The question here is which biaxial strain in the (001) plane gives SiO2 (rutile) a minimum direct gap of 6.96 eV, within 0.04 eV. I calculated it with HSE06@PBE in GPAW 26.7.0. The crystal structures were relaxed with PBE before these calculations. The only settings available for runs are -2.4, -1.2, 0, +1.2 and +2.4 %.

At -2.4 % the result is 7.59 eV. Since the starting setting was already an extreme one and the result was too high, I could only move in one direction. The next run, with 0 %, gives 7.16 eV.

From a linear estimate over the last two runs, the target should be near +1.1 %. The nearest setting I can use is +1.2 %: 6.97 eV. That is within the tolerance, so the search ends here.

Below is the full list of runs, in the same order as I carried them out.

| strain (%) | minimum direct gap (eV) |
|---|---|
| -2.4 | 7.59 |
| 0 | 7.16 |
| 1.2 | 6.97 |